The question addressed is which share of In replaced by Ga gives ScInN2 (P3m1) a Poisson's ratio of 0.335 to within 0.001. The answer comes from a series of PBE calculations in the unnamed plane-wave code. The available settings are 0, 33.3, 66.7 and 100 %, and runs at any other setting are not possible.

At 100 %, the starting point, the result is 0.323. With the starting setting at the edge of what is available and its result below the target, the search can only proceed in one direction. It moves to 66.7 %, where the calculation returns 0.324.

Since the last change helped but fell short, the setting is pushed further to 0 %. The result there is 0.335. The result is within the tolerance, so the workflow accepts it and stops the search.

Each run mentioned above appears in the table below, listed in the order of execution.

```
share replaced (%)  Poisson's ratio
100                           0.323
66.7                          0.324
0                             0.335
```